Calculations with r2SCAN in VASP 6.6.1 show at which strain along [010] under uniaxial stress the transverse strain of Nb12Al3In (Pmmm) comes to -0.46 %, within 0.05 %. Only the settings -1.5, -0.75, +0.75 and +1.5 % are available for runs.

The first run, at -1.5 %, gives 0.53 %. The value so far is too high. It is known that a crystal that is stretched in one direction usually shrinks across it. The next run therefore used -0.75 % and gave 0.25 %. A straight line through the last two runs reaches the target at about +1.15 %. The nearest available setting is +1.5 %. It gives -0.43 %. This meets the target of -0.46 % within the tolerance. The search ends after three runs.